**Search for the biaxial strain in the (100) plane that gives ZrSiO4 (I4_1/amd) a target minimum direct gap**

The question is at which biaxial strain in the (100) plane the minimum direct gap of ZrSiO4 (I4_1/amd) reaches 7.138 eV, within 0.007 eV. Calculations with HSE06@PBE in GPAW answer it. Each crystal structure was first relaxed with r2SCAN. The present values were calculated afterwards. Only the settings 0, +0.5, +1 and +1.5 % are available for runs.

A first run at +1 % gives 7.089 eV. This is below the target. A second point is needed to see the trend. It is taken at +0.5 % and gives 7.123 eV. The last change helped but fell short. The next setting, 0 %, lies further in the same direction. It gives 7.157 eV. Between 0 % and +0.5 % there is no further setting. Their results enclose the target of 7.138 eV. Each result is outside the tolerance. The nearest is +0.5 %. It gives 7.123 eV. The target would be reached at about +0.28 % on a straight line.